To find the crystal among 14 crystals that contain tellurium whose longitudinal speed of sound is 3.41 km/s, within 0.07 km/s, the candidates were calculated one by one with VASP at the PBEsol level. The volume per atom of each candidate is already known from earlier calculations and is listed in the table below.

| candidate | structure | volume per atom (Å³) |
|---|---|---|
| LiGa2CuTe4 | I-4 | 27.9 |
| Ca4TeSe3 | Pm-3m | 26.9 |
| InTe | Immm | 29.0 |
| GaAuHg2Te4 | I-4 | 32.0 |
| CdPb2Te3 | P-3m1 | 31.2 |
| Mg3Te2Se | I-4m2 | 30.8 |
| ZnCdHgTe3 | Imm2 | 32.1 |
| MgTe | wurtzite | 33.4 |
| Na2Sb2Te3Se | Pm | 29.4 |
| MgZnCd2Te4 | Pm | 32.4 |
| Ge4Te3S | R3m | 25.2 |
| BeTe | wurtzite | 22.1 |
| GaCuTe2 | I-42d | 26.8 |
| YTlTe2 | R-3m | 33.0 |

Among crystals that contain tellurium, previous results suggest that when the volume per atom is larger, the longitudinal speed of sound is mostly lower, so this relation was used to select candidates.

I started with GaCuTe2, and its longitudinal speed of sound comes out as 3.90 km/s. The value is above the target, so the search moves to a candidate with a larger volume per atom. This is Na2Sb2Te3Se, whose volume per atom is 29.4 Å³, and it gives 3.29 km/s. A straight line through the last two results puts the target at a volume per atom of about 28.9 Å³. Of the remaining candidates, InTe comes closest with 29.0 Å³, and it gives 3.44 km/s. This is close enough to the target of 3.41 km/s, so this crystal is the one that was sought, found after three runs.